Search over 11 crystals that contain gallium for a longitudinal speed of sound of 4.96 km/s within 0.10 km/s. Method: PBE in the unnamed plane-wave code, one candidate per run. Already available for all candidates is the mean atomic mass:

```
candidate	structure	mean atomic mass (u)
GaInN2	R-3m	53.1
GaAlP2	Pmn2_1	39.7
GaIn2Sb2P	P3m1	95.6
GaIn4P5	I-4m2	68.4
Y2Sc3GaN6	R3	38.9
Ga2Te3	Cc	104.4
GaInAsP	I2_12_12_1	72.6
Sc4GaN5	R-3m	32.0
Ga5As2P3	R3m	59.1
LaSc2GaO6	R3	39.5
YGaIn2N4	Cm	55.5
```

Earlier results for crystals that contain gallium show that those with a higher mean atomic mass mostly have a lower longitudinal speed of sound. This guides the choice.

1. The first run, for Sc4GaN5, gives 8.68 km/s.
2. Too high. Next is GaIn2Sb2P, whose mean atomic mass is higher (95.6 u). Result: 3.87 km/s.
3. A linear estimate places the target near a mean atomic mass of 81.2 u. Of the remaining candidates, GaInAsP (72.6 u) is closest and yields 4.72 km/s.
4. The last two results, joined by a straight line, point to a mean atomic mass near 66.1 u. GaIn4P5, at 68.4 u, comes nearest and gives 4.89 km/s.

This crystal is therefore the answer, found after four runs.